Among 14 crystals that contain magnesium, one with a Young's modulus of 127.9 GPa, within 4.0 GPa, was to be found. Candidates were calculated one at a time with PBEsol in VASP 6.6.1. Listed below is the volume per atom of each candidate, taken from earlier calculations.

| candidate | volume per atom (Å³) |
|---|---|
| Li2Mg2CO (R3m) | 11.3 |
| MgZn (Pmma) | 17.2 |
| Mg2SeS (R-3m) | 18.8 |
| MgCd3Se3S (R3m) | 26.8 |
| Mg2AlAgTe4 (I-42m) | 31.6 |
| Mg4TeSe2S (I-42m) | 26.8 |
| Mg2SiGeAs4 (I-4) | 24.0 |
| Mg3Te2Se (Immm) | 23.9 |
| BaMgGe (half-Heusler) | 31.8 |
| LiMgCdPd (F-43m) | 16.5 |
| MgHgS2 (P4/mmm) | 19.2 |
| MgZn2CdO4 (R3m) | 12.8 |
| MgCd2SeS2 (P3m1) | 25.2 |
| BaMgO2 (P4/mmm) | 16.4 |

For crystals that contain magnesium, a larger volume per atom has been found in earlier results to go mostly with a lower Young's modulus. The choice was guided by this.

1. The first calculation was done for Mg2SiGeAs4 and gave a Young's modulus of 68.0 GPa.
2. Too low, so the search moved to a smaller volume per atom, choosing MgZn2CdO4 at 12.8 Å³. It gave 88.3 GPa.
3. To bring the result up, Li2Mg2CO was taken next, as its volume per atom of 11.3 Å³ is smaller. It gave 125.3 GPa.

This agrees with the target of 127.9 GPa within the tolerance, and the search was concluded with this crystal. In total, three runs were made.